Question: at which strain along [111] under uniaxial stress does the transverse strain of AlAs (zinc blende) reach 0.325 %, within 0.030 %? Calculations with PBEsol in VASP are used to find out. We can set up runs at -1.5, -0.75, +0.75 and +1.5 % and at no other setting.

Beginning with +1.5 %, the value comes out at −0.309 %. So far the value is too low. Known from physics: a crystal that is stretched in one direction usually shrinks across it. Next run uses −0.75 % and gives 0.162 %. Drawing a straight line through the two latest results points to roughly −1.53 %. At −1.5 %, the nearest setting, the value is 0.330 %. Close enough to 0.325 %. Stopped after three runs.